Question: at which biaxial strain in the (100) plane does the mean nearest-neighbour distance of ZrPbSeO2 (P4mm) reach 2.3084 Å, within 0.0010 Å? Calculations with PBE in Quantum ESPRESSO answer it. Only the settings -2, -1, 0, +1 and +2 % are available for runs.

A first run at 0 % yields 2.3046 Å. +1 % is chosen next, because the value is too low and stretching a crystal usually moves its atoms apart. It gives 2.3078 Å. The target 2.3084 Å is met within the tolerance, and the search ends.